### Finding a wanted electron affinity among films that contain arsenic

Here we go through 11 films that contain arsenic, calculating the electron affinity of one at a time with LDA in VASP, until one reaches 4.43 eV within 0.05 eV.

Earlier calculations give the band gap for every candidate, as listed here.

| candidate | crystal structure | film | band gap (eV) |
|---|---|---|---|
| SrAgAs(11-20) | P6_3/mmc | 4.4 Å | 0.6 |
| Al4InSbAs4(010) | Imm2 | 8.2 Å | 0.8 |
| GaIn2As3(100) | I-4m2 | 4.2 Å | 1.1 |
| Al2In3AsP4(11-20) | R3m | 8.1 Å | 1.2 |
| LiBeAs(001) | P4/nmm | 18.2 Å | 1.0 |
| Hg2AsI(11-20) | R3m | 4.5 Å | 2.0 |
| AlIn2Sb2As(010) | Imm2 | 13.2 Å | 0.5 |
| SbAs(11-20) | R3m | 6.1 Å | 0.2 |
| Al2Ga2In2As5N(11-20) | – | 8 Å, N at the surface | 0.9 |
| AlIn3As4(010) | Cm | 6.3 Å | 0.3 |
| GaAs(10-10) | wurtzite | 6.9 Å | 1.0 |

Among films that contain arsenic, a larger band gap has in earlier results mostly gone with a smaller electron affinity, and we use this to pick the next candidate. First we calculate GaIn2As3(100) and obtain 4.13 eV. Since the value is too low, we move to Al2Ga2In2As5N(11-20), which has a smaller band gap (0.9 eV). The result is 4.40 eV. The search ends here, since this crystal is the one sought.